We look for the biaxial strain in its plane that brings the film height of Sb4Te3Se3 (single layer) to 7.64 Å, allowing a deviation of 0.02 Å. Each run uses PET-MAD-S 1.6 in UPET 0.3.1. Runs are possible at -3, -1.5, 0, +1.5 and +3 % and at no other setting.

A first run is made at 0 %, and it gives 7.51 Å. Since the result is too low and one point alone does not give a direction, a second run follows at +3 %. The result is 7.28 Å. From a straight line through the two latest points, the target should be near −1.7 %. At −1.5 %, the nearest possible setting, we get 7.63 Å. This meets the target of 7.64 Å within the tolerance, and the search ends.

The table below lists every run described above, in the order in which it was made.

| strain (%) | height (Å) |
|---|---|
| 0 | 7.51 |
| 3 | 7.28 |
| −1.5 | 7.63 |